## Finding the thickness of a film with (10-11) faces that gives Ti (hcp) a chosen surface energy

Calculations with SevenNet-l3i5 in SevenNet are used to find the thickness of a film with (10-11) faces at which Ti (hcp) has a surface energy of 1.069 J/m². A deviation of up to 0.004 J/m² is accepted. A run can be set up at 6.6, 11, 15.4 and 19.8 Å, but not at any other setting.

The search starts at 15.4 Å. The result is 1.078 J/m². The value lies above the target. Since the direction is not yet known, a second run follows at 6.6 Å. It gives 1.188 J/m². The direction was wrong. Going to the other side, at 19.8 Å, the calculation gives 1.069 J/m². This result is close enough to the target, so no further run is needed.